Pressure needed for a given change in volume per atom in CaMg2Sb2 (P-3m1)

Target for CaMg2Sb2 (P-3m1): change in volume per atom of -11.202 %, tolerance 0.500 %. The setting varied is pressure. Calculations use PET-OMAD-S in UPET. Only 2, 4, 6 and 8 GPa are open for calculation.

At 8 GPa the result is -13.620 %. Starting at an end of the range gave a value that was too low. That leaves settings on one side only. The next run uses 4 GPa and gives -8.023 %. Drawing a line through the last two results gives about 6.3 GPa. At 6 GPa the result is -11.030 %. This result is close enough to -11.202 %, and the search ends.